The task is to find, among 8 crystals that contain silicon, one whose band gap equals 5.7 eV within 0.2 eV. Each candidate is calculated in turn with GPAW at the LDA level. The calculations were performed on structures previously relaxed at the PBEsol level.

Each candidate is listed with its mean atomic mass, which is known beforehand.

```
candidate   structure  mean atomic mass (u)
CoNiSi2          Pmm2                  43.4
Si5Ge3             Cm                  44.8
IrSi            P2_13                 110.2
SnSiO4           P2_1                  35.1
Pt3IrSi4           Pm                 111.2
Co2PtRuSi8     P4/mmm                  53.2
SiGeO4         C222_1                  27.5
SiO2           P3_221                  20.0
```

For crystals that contain silicon, a smaller band gap has mostly been found together with a higher mean atomic mass in earlier results, and candidates are chosen on this basis. The search is begun with Pt3IrSi4, for which 0.0 eV is obtained. Since the result is too low, a lower mean atomic mass is required. The candidate SiO2 (20.0 u) gives 5.7 eV. The crystal looked for is thus identified, its result matching the target of 5.7 eV.